Which pressure gives Zn2CrTe3 (Imm2) the volume per atom we want

The question is at which pressure the volume per atom of Zn2CrTe3 (Imm2) reaches 29.959 Å³, within 0.200 Å³. I answered it with SevenNet-0 calculations in SevenNet 0.13.0. I can only run it at 0, 1.5, 3 and 6 GPa.

At 3 GPa, the first result is 28.076 Å³. Right now the value is too low. Since pressure lowers the volume per atom, I moved to 0 GPa. The value there is 29.927 Å³. This is close enough to 29.959 Å³. The search ends after two runs.